Calculations at the PBE level with VASP were used to find the strain along [110] under uniaxial stress for which the mean nearest-neighbour distance of LaAlO3 (cubic perovskite) equals 2.0492 Å to within 0.0010 Å. Runs can be performed only at the settings -3, -1.5, 0, +1.5 and +3 %, and no intermediate values are accessible.

A value of 2.0652 Å resulted from the initial run at +3 %. The value obtained so far was too high. Since stretching a crystal usually moves its atoms apart, the search moved to 0 %, which gave 2.0632 Å.

Since the previous change was insufficient though correct in direction, the next run was made further on, at −3 %, yielding 2.0359 Å. Linear estimation from the last two runs gives approximately −1.5 %. The calculation was therefore performed at −1.5 %, the nearest setting available, and gave 2.0494 Å. The target of 2.0492 Å is thus met within the tolerance, and the search was concluded after four runs.